The question is simple: for which biaxial strain in the (10-10) plane does the in-plane stress of ZnO (wurtzite) come to 4.40 GPa, within a margin of 0.40 GPa? Calculations with PET-OMat-S+D3(BJ) in UPET supply the answer. The calculations can only be run at a fixed set of settings, however: -2.4, -1.2, +1.2 and +2.4 %.

The first run, at +1.2 %, gives 2.19 GPa.

So far the value is too low. Since more stretching needs more tensile stress, the next setting to try is +2.4 %, which gives 4.33 GPa. That meets the target: at +2.4 %, the result is 4.33 GPa, close enough to 4.40 GPa, after two runs.